At which biaxial strain in the (001) plane does the mean nearest-neighbour distance of GaAlSb2 (P-4m2) come to 2.681 Å, within 0.001 Å? Calculations with PET-OMat-S+D3(BJ) in UPET give the answer. Calculations are available only at the following settings: 0, +0.75, +1.5 and +2.25 %.

The search begins with a run at 0 %. The result is 2.660 Å. We know that stretching a crystal usually moves its atoms apart. With the value too low, the next run uses +1.5 % and gives 2.674 Å. From a linear estimate based on the last two runs, the target should lie at about +2.25 %. Running at +2.25 %, the closest available setting, gives 2.681 Å. This is within the tolerance, so the search stops here.